### SnS2 (CdI2 type): biaxial strain in the (0001) plane required for a given mean nearest-neighbour distance

For SnS2 (CdI2 type), the mean nearest-neighbour distance is to be brought to 2.565 Å, within 0.002 Å, by choice of biaxial strain in the (0001) plane. Each run is a calculation with PBE+D3(BJ) in VASP. The calculations are restricted to the settings -1.6, -0.8, 0, +0.8 and +1.6 %.

Starting at 0 % gives 2.582 Å. The current result is too high. It is known that stretching a crystal usually moves its atoms apart. The search therefore moves to -1.6 %, which yields 2.566 Å. This meets the target: at -1.6 %, the value is 2.566 Å. The search took two runs.